## Matching a target change in volume per atom within nickel-doped crystals that contain arsenic

Using PBEsol in VASP 6.6.1, we calculate the change in volume per atom of 10 nickel-doped crystals that contain arsenic one by one until one comes within 0.10 % of -0.46 %. Earlier calculations give the distance to the site's neighbours for each candidate:

| candidate | crystal structure | defect | mean distance to neighbours (Å) |
|---|---|---|---|
| Al2Ga3As2P3 | Cm | Ni-doped, cell of 30 atoms | 2.233 |
| BaCu2As2 | I4/mmm | Ni-doped, cell of 25 atoms | 2.353 |
| Al2SbAs | R3m | Ni-doped, cell of 28 atoms | 2.407 |
| Fe2As | P4/nmm | Ni-doped, cell of 24 atoms | 2.502 |
| CsCo2As2 | I4/mmm | Ni-doped, cell of 25 atoms | 2.319 |
| Ru2BiAsO6 | R3 | Ni-doped, cell of 30 atoms | 2.085 |
| SrMnCoAs2 | I-4m2 | Ni-doped, cell of 25 atoms | 2.345 |
| CaCo2As2 | I4/mmm | Ni-doped, cell of 25 atoms | 2.336 |
| LiFeAs | P4/nmm | Ni-doped, cell of 24 atoms | 2.635 |
| Ca4BiAs | I4mm | Ni-doped, cell of 30 atoms | 3.200 |

To choose among the candidates, we lean on earlier results for nickel-doped crystals that contain arsenic. In those, a larger distance to the site's neighbours mostly came with a smaller change in volume per atom.

Our first calculation is for Ni-doped CaCo2As2. The result is 0.19 %. To bring the value down, we choose a crystal with a larger distance to the site's neighbours, namely Ni-doped Fe2As (2.502 Å). The result is -0.73 %. From the last two results, a straight line suggests a distance to the site's neighbours of about 2.453 Å. Among the remaining crystals, Ni-doped Al2SbAs with 2.407 Å is closest. It gives -2.28 %. For Ni-doped Al2SbAs, the value went the wrong way despite the rule of thumb. Clearly the distance to the site's neighbours does not tell the whole story, but we keep going. Since that falls short, we go for a smaller distance to the site's neighbours. Ni-doped SrMnCoAs2, with a distance to the site's neighbours of 2.345 Å, gives -0.14 %. The result is above the target, so we move to a larger distance to the site's neighbours and try Ni-doped BaCu2As2, at 2.353 Å. It gives -0.47 %. This crystal meets the target of -0.46 % within the tolerance, and the search ends.